### Locating a prescribed density within crystals that contain nitrogen

This section searches 11 crystals that contain nitrogen for a density of 6.265 g/cm³, with a tolerance of 0.300 g/cm³. The calculations use r2SCAN+D3(BJ) in the unnamed plane-wave code and proceed candidate by candidate. For each candidate, the mean atomic mass is known in advance, as listed below.

```
candidate         mean atomic mass (u)
H7C14N2F (P-1)                     9.3
InB5PN5 (P3m1)                    22.5
Zr3CN2 (C2/m)                     52.3
H4CSN2 (P2_1/c)                    9.5
ScB3N4 (Imm2)                     16.7
H5C5SN3 (P-1)                      9.9
NbN (WC type)                     53.5
YScInN3 (P3m1)                    48.5
GeSn2N4 (P2_1/m)                  52.3
TiTaNb2N4 (P3m1)                  58.8
Sc3Ga2InN6 (R3)                   39.4
```

Earlier results for crystals that contain nitrogen show that those with a higher mean atomic mass mostly have a higher density. This trend guides the choice of the next candidate.

The search starts with ScB3N4. The result is 2.622 g/cm³. Too low a result points to a crystal with a higher mean atomic mass. The choice is Sc3Ga2InN6, with 39.4 u. It yields 4.912 g/cm³. The value lies below the target. A higher mean atomic mass is called for, and YScInN3, at 48.5 u, gives 6.325 g/cm³. This lies within the tolerance. This crystal is the one that was sought.